The target is a minimum direct gap of 4.344 eV for AlN (wurtzite), with a tolerance of 0.010 eV. The setting varied is pressure, and each point is calculated with optB88-vdW in SIESTA. Only 0, 1.5, 3, 4.5 and 6 GPa can be used as settings for the runs.

A first calculation at 0 GPa returns 4.278 eV. At the end of the range, the first run fell short of the target. That leaves the settings on one side only. With 3 GPa, the result is 4.420 eV.

A straight line through the two latest results crosses the target at roughly 1.4 GPa. With 1.5 GPa as the nearest available setting, the run gives 4.350 eV. This is within the tolerance, so the search ends after three runs.